Which of 11 crystals of two elements has a Young's modulus of 24.8 GPa, within 5.0 GPa? I calculate the Young's modulus one candidate at a time with r2SCAN+rVV10 in the unnamed plane-wave code. I start from the volumes per atom of the candidates, which earlier calculations provide:

```
candidate    structure  volume per atom (Å³)
CdI2         CdI2 type                  35.9
SnS               Pnma                  24.6
GeTe               R3m                  27.1
Mg3Sc       Cu3Au type                  22.8
ZrSe2        CdI2 type                  25.6
InTe          P6_3/mmc                  35.9
SiGe       zinc blende                  21.2
Ge2Te           P2_1/m                  27.7
CdI2            P6_3mc                  35.9
AgAu            P4/mmm                  17.0
TaC        zinc blende                  13.9
```

I rely on a trend from earlier results for crystals of two elements: those whose volume per atom is larger mostly have a Young's modulus that is lower. Starting with ZrSe2, I obtain 58.4 GPa. That is too high, so I turn to a crystal with a larger volume per atom: Ge2Te, at 27.7 Å³. It gives 53.9 GPa. The result is above the target. Next is CdI2 (CdI2 type), whose volume per atom is larger at 35.9 Å³. It gives 23.6 GPa. This crystal meets the target, which ends the search after three runs.